Determination of the biaxial strain in the (010) plane at which VWO4 (Pmn2_1) attains a specified mean nearest-neighbour distance

For VWO4 (Pmn2_1), runs with PBE in VASP were used to locate the biaxial strain in the (010) plane that gives a mean nearest-neighbour distance of 1.942 Å ± 0.001 Å. Calculations are available only at the following settings: -1.5, 0, +1.5 and +3 %.

A first calculation at 0 % gives 1.937 Å.

As stretching a crystal usually moves its atoms apart, and the value obtained so far was too low, the search continued with +3 %. The result was 1.947 Å.

From the last two points, a linear estimate puts the target at roughly +1.5 %. The nearest setting is +1.5 %, where the result is 1.942 Å.

This is within the tolerance, and the search ends here.

All of the runs described in this section appear in the table below, ordered as they were performed.

| strain (%) | mean nearest-neighbour distance (Å) |
|---|---|
| 0 | 1.937 |
| 3 | 1.947 |
| 1.5 | 1.942 |